A search among crystals that contain cadmium for a chosen minimum direct gap

Using HSE06 in the unnamed code, I calculated the minimum direct gap for one candidate at a time, to find which of 10 crystals that contain cadmium reaches 1.373 eV within 0.080 eV. For each candidate, the formation energy has been calculated previously and is given in the following table.

| candidate | formation energy (eV/atom) |
|---|---|
| MgCd4Te4Se (R3m) | −0.71 |
| Cd2SiSnP4 (I-4) | −0.22 |
| CdPbO3 (R-3) | −0.91 |
| HfCdO3 (R-3) | −2.59 |
| Al2CdTe4 (P-42m) | −0.59 |
| CdSnO3 (R3c) | −1.43 |
| Mg2CdSeS2 (Cmc2_1) | −1.28 |
| Li2CdSiTe4 (I-42m) | −0.64 |
| CdGeAs2 (I-42d) | −0.16 |
| CdSnO3 (R-3) | −1.46 |

To choose the next candidate, I relied on earlier results for crystals that contain cadmium: those with a higher formation energy mostly show a smaller minimum direct gap.

For CdSnO3 (R3c), the first candidate, the result was 2.499 eV. Since this exceeds the target, I turned to a crystal with a higher formation energy, namely MgCd4Te4Se (−0.71 eV/atom), and obtained 1.393 eV. This crystal is therefore the one sought, found after two runs.